Aim of this series: the biaxial strain in the (001) plane giving SnO2 (rutile) a minimum direct gap of 0.666 eV within 0.006 eV, found from runs with PBE in Quantum ESPRESSO 7.5. Only the settings -1.5, -1, -0.5 and 0 % were available for runs.

Started at 0 %. Result: 0.624 eV.

The result of the first run, made at an end of the range of settings, was too low. That left only the settings on one side. -1 % was tried next and gave 0.706 eV.

The last two results, joined by a straight line, put the target near -0.51 %. The next run was at -0.5 %, the closest available, and gave 0.664 eV.

The search ended here, since the result was inside the tolerance. Total: three runs.

The runs were as follows, in the order they were done.

\begin{tabular}{lr}
\hline
strain (\%) & minimum direct gap (eV) \\
\hline
0 & 0.624 \\
-1 & 0.706 \\
-0.5 & 0.664 \\
\hline
\end{tabular}